The question was at which pressure the lattice parameter c of ZnTe (P6_3mc) would come to 20.575 Å, with a tolerance of 0.030 Å. Calculations with PBEsol in VASP 6.6.1 were used to answer it. Runs could be carried out only at 0, 2, 4 and 6 GPa.

Starting at 0 GPa, the calculation returned 21.055 Å. Because pressure usually shortens the lattice parameters, a value that was too high pointed towards 2 GPa. The run at 2 GPa gave 20.803 Å. Drawing a straight line through the last two results gave about 3.8 GPa for the target. The run at 4 GPa, the nearest possible setting, gave 20.589 Å. That result was close enough to 20.575 Å, so the search stopped after three runs.